The question is which of 11 crystals with the zinc-blende structure has a band gap of 0.7 eV, within 0.1 eV. The band gap is calculated for one candidate at a time with r2SCAN+SOC in VASP 6.6.1. The crystal structures were relaxed beforehand with PBE. The table below gives the mean atomic mass of each candidate, which is already available.

| candidate | mean atomic mass (u) |
|---|---|
| HfN | 96.25 |
| NbN | 53.46 |
| HfC | 95.25 |
| ZrC | 51.62 |
| InSb | 118.29 |
| GaSb | 95.74 |
| SiC | 20.05 |
| InP | 72.90 |
| TiC | 29.94 |
| AlSb | 74.37 |
| WC | 97.93 |

Since earlier results for crystals with the zinc-blende structure show that a higher mean atomic mass mostly comes with a smaller band gap, that relation is used to decide which candidate to try.

For the first candidate, HfN, the calculated band gap is 0.0 eV.

Being too low, this calls for a candidate with a mean atomic mass that is lower. ZrC, at 51.62 u, gives 0.6 eV.

That matches the target of 0.7 eV, and the search ends after two runs.